At which biaxial strain in its plane does the minimum direct gap of In2SeS (single layer) reach 1.675 eV, within 0.020 eV? Calculations with LDA in VASP 6.6.1 answer this. Runs can be performed at -1.2, 0, +1.2 and +2.4 % and at no other setting.

First run: 0 %, with 1.854 eV.

Since the result is too high and the direction is not yet known, a second run at -1.2 % follows, giving 1.862 eV.

The change went the wrong way. At +2.4 %, on the other side, the result is 1.478 eV.

With the target between the results at 0 % and +2.4 %, the next run at +1.2 % gives 1.680 eV.

The result is within the tolerance, so the search stops here, after four runs.

Between the runs, interpolation gives 1.675 eV at about +1.23 %.